## Candidates for a given ionisation energy among films with (110) faces

The question addressed is which of 10 films with (110) faces has an ionisation energy of 5.23 eV, within 0.05 eV. The ionisation energy is calculated one candidate at a time with rSCAN in GPAW. The structures used here had been relaxed beforehand with PBE. For each candidate, the band gap has been determined in earlier calculations. These values are collected in the table below.

\begin{tabular}{lrrr}
\hline
candidate & crystal structure & film & band gap (eV) \\
\hline
GaCuSe2(110) & I-42d & 10.1 Å & 1.151 \\
Li2Zn3InN3(110) & – & 10 Å, In at the surface & 1.078 \\
LiZnN(110) & – & 10 Å, Li at the surface & 0.786 \\
GaAs(110) & zinc blende & 10.2 Å & 1.119 \\
SiC(110) & zinc blende & 13.9 Å, H-capped & 2.063 \\
ZnTe(110) & zinc blende & 13.1 Å & 2.000 \\
Ga3Sb2As(110) & – & 13 Å, As at the surface & 0.629 \\
GaSb(110) & – & 13 Å, Sb at the surface & 0.635 \\
BP(110) & zinc blende & 6.4 Å & 0.882 \\
AlSb(110) & zinc blende & 17.6 Å & 0.934 \\
\hline
\end{tabular}

For films with (110) faces, it is known from earlier results that a larger band gap mostly goes with a higher ionisation energy. Candidates are chosen with this in mind.

A first calculation was made for AlSb(110), giving 5.12 eV. To bring the result up, a candidate with a larger band gap is needed. The next calculation is for GaAs(110), with a band gap of 1.119 eV, and gives 5.26 eV. Since this crystal meets the target, it is taken as the result of the search, which required two runs.